**Crystals that contain copper: search for a set refractive index**

The aim was to find which of 13 crystals that contain copper had a refractive index of 2.378, within 0.040. The refractive index was calculated with PBEsol in the unnamed plane-wave code, one candidate at a time. Before the search, the band gap of each candidate was known from earlier calculations. The values were these.

\begin{tabular}{lr}
\hline
candidate & band gap (eV) \\
\hline
Al2GaCu3S6 (C2/m) & 0.937 \\
CuBC4N4 (P-43m) & 3.321 \\
ThCuAgS3 (Cmcm) & 1.589 \\
Be2GaCuS4 (I-42m) & 2.088 \\
Ba2CuAgO3 (Cm) & 1.577 \\
ThNaCuS3 (Cmcm) & 1.823 \\
GaCuO2 (P6\_3/mmc) & 0.957 \\
Mg2AlCuTe4 (I-42m) & 1.426 \\
Cu2SiS3 (Cmc2\_1) & 1.206 \\
Y2ScCu3O6 (C2/m) & 2.476 \\
LiTaCu2S4 (P-42m) & 1.877 \\
CuAg2Se3C3N3 (Cm) & 1.644 \\
TaCu3Se2S2 (Cmm2) & 1.645 \\
\hline
\end{tabular}

Since earlier results for crystals that contain copper had mostly paired a larger band gap with a lower refractive index, this relation was used to pick the next candidate.

The first candidate was ThCuAgS3, with a refractive index of 3.007. Since the value was above the target, the search moved to a larger band gap with Y2ScCu3O6, at 2.476 eV, which gave 2.323. A result that low called for a smaller band gap. The next candidate, Be2GaCuS4, with a band gap of 2.088 eV, gave 2.595. The search was stopped at this point. Judged by the results and by the rule behind the search, the crystal sought should have had a band gap from 2.088 eV to 2.476 eV. None of the untried candidates lay within these bounds. The closest value recorded, 2.323, belonged to Y2ScCu3O6.